Films that contain selenium: search for a crystal with the required minimum direct gap

The task was to find which of 13 films that contain selenium has a minimum direct gap of 1.80 eV, within 0.06 eV. The minimum direct gap was calculated for one candidate at a time with PBEsol in VASP.

The table below records the mean nearest-neighbour distance of each candidate, as obtained in earlier calculations.

```
candidate         crystal structure    film  mean nearest-neighbour distance (Å)
Zn5Se4S(100)                  I-4m2   7.9 Å                               2.3607
In4CdP4Se(11-20)                R3m   4.2 Å                               2.4835
ZnIn2Se4(101)                 I-42m  10.2 Å                               2.4702
Cd2TeSe(100)                 Pmn2_1   6.7 Å                               2.6398
Pb3TeSe2(110)                I4/mmm   6.2 Å                               2.8841
Zn3TeSeS(100)                  Imm2   4.0 Å                               2.3386
Pb4Se3S(110)                 P4/mmm   6.0 Å                               2.7481
ZnSe(11-20)                wurtzite   4.0 Å                               2.3653
ZnBeCdSe3(11-20)               P3m1   4.0 Å                               2.2948
Cd4HgSe4S(11-20)                R3m   4.3 Å                               2.5344
Cd5Se2S3(010)                    Cm   6.3 Å                               2.5030
MgPbSeS(11-20)                P-6m2   9.9 Å                               2.6671
BiSbSe3(010)                     Cc  11.2 Å                               2.6794
```

Among films that contain selenium, earlier data showed mean nearest-neighbour distance and minimum direct gap mostly moving in opposite directions: a larger mean nearest-neighbour distance usually meant a smaller minimum direct gap. Candidates were picked accordingly.

A first calculation for Pb3TeSe2(110) returned 0.94 eV. The value was below the target. Cd2TeSe(100) followed, with a smaller mean nearest-neighbour distance of 2.6398 Å, and yielded 1.75 eV. With 1.75 eV, Cd2TeSe(100) was within tolerance, and the search ended after two runs.